## Required share of Th replaced by Hf for a given bulk modulus of ThPd3 (P6_3/mmc)

I need the share of Th replaced by Hf at which ThPd3 (P6_3/mmc) has a bulk modulus of 176.4 GPa, with a tolerance of 2.0 GPa. To find it I ran MACE-MPA-0 calculations in MACE at several settings. Runs are available only at 0, 25, 50 and 75 %.

A first calculation at 25 % yields 157.1 GPa. The value is below the target. With only one point I cannot tell which way to move, so I ran a second calculation at 0 %, which gives 146.2 GPa. A straight line through the last two runs reaches the target at about 69 %. The nearest available setting is 75 %, which gives 177.2 GPa. The result is within tolerance of the target, so no further runs are needed. Total: three runs.